For KLaTi2O6 (P4/mmm), a mean nearest-neighbour distance of 2.0552 Å is wanted, within 0.0030 Å. The biaxial strain in the (001) plane that gives it is found from LDA calculations in Quantum ESPRESSO 7.5. Calculations can be carried out at -2.4, -1.2, 0, +1.2 and +2.4 %, and at no other settings.

First, 0 % is tried. It gives 2.0722 Å. The present value is too high. The side to search is set by a known relation: stretching a crystal usually moves its atoms apart. Accordingly -1.2 % is used. It yields 2.0548 Å. The result is close enough to 2.0552 Å, and the search is complete.